For ZrHfTiN3 (P3m1), we want the biaxial strain in the (0001) plane that gives a density of 9.06 g/cm³ within 0.02 g/cm³. Calculations with PET-OMat-S in UPET 0.3.1 settle this. Only the settings -1.5, -0.75, 0, +0.75 and +1.5 % are available for runs.

At 0 %, the first result is 8.90 g/cm³. So far the result is too low, and stretching a crystal usually lowers its density. That points to -1.5 % as the next setting. It gives 9.06 g/cm³. The result lies within the tolerance, and the search is done after two runs.